**A chosen formation energy sought among crystals that contain niobium**

The question was which of 8 crystals that contain niobium has a formation energy of -3.04 eV/atom, within 0.10 eV/atom. The formation energy was calculated with PBEsol in VASP, for one candidate at a time.

Listed below is the mean nearest-neighbour distance of each candidate, taken from earlier calculations.

```json
[
  {"candidate": "Ta2Nb2Si3Ge", "structure": "Pm", "mean nearest-neighbour distance (Å)": 2.647},
  {"candidate": "MgNb2O6", "structure": "P2_1/c", "mean nearest-neighbour distance (Å)": 1.910},
  {"candidate": "Ta3NbO10", "structure": "P4mm", "mean nearest-neighbour distance (Å)": 1.906},
  {"candidate": "Na3LiNb4N8", "structure": "R-3m", "mean nearest-neighbour distance (Å)": 2.181},
  {"candidate": "GdNbS4", "structure": "C2/c", "mean nearest-neighbour distance (Å)": 2.440},
  {"candidate": "Hf3NbC4", "structure": "Pm-3m", "mean nearest-neighbour distance (Å)": 2.281},
  {"candidate": "Zr2NbSiO8", "structure": "I-4", "mean nearest-neighbour distance (Å)": 1.856},
  {"candidate": "YNbSi4", "structure": "I4/mmm", "mean nearest-neighbour distance (Å)": 2.631}
]
```

Among crystals that contain niobium, earlier results indicate that the formation energy is mostly higher where the mean nearest-neighbour distance is larger. This served as a guide in the search. A value of -0.17 eV/atom was obtained for YNbSi4, the first candidate. To bring the result down, Zr2NbSiO8 was taken next, as its mean nearest-neighbour distance of 1.856 Å is smaller. It gave -3.10 eV/atom. The target is met by Zr2NbSiO8, which gave -3.10 eV/atom. The search took two runs.